This search asks at which biaxial strain in the (001) plane ZrTiO4 (I-4m2) reaches a density of 4.26 g/cm³, within 0.01 g/cm³. LAMMPS with rigid-ion Morse supplies the values. The available runs use -1, 0, +1 and +2 %, and nothing lies in between.

The search begins at 0 %, which gives 4.35 g/cm³. So far the value is too high. We know that stretching a crystal usually lowers its density. This points to +1 % as the next setting, and it yields 4.31 g/cm³. Drawing a straight line through the last two results, we expect the target at about +2.2 %. The closest setting we can use is +2 %, which yields 4.26 g/cm³. This meets the target of 4.26 g/cm³ within the tolerance, after three runs in total.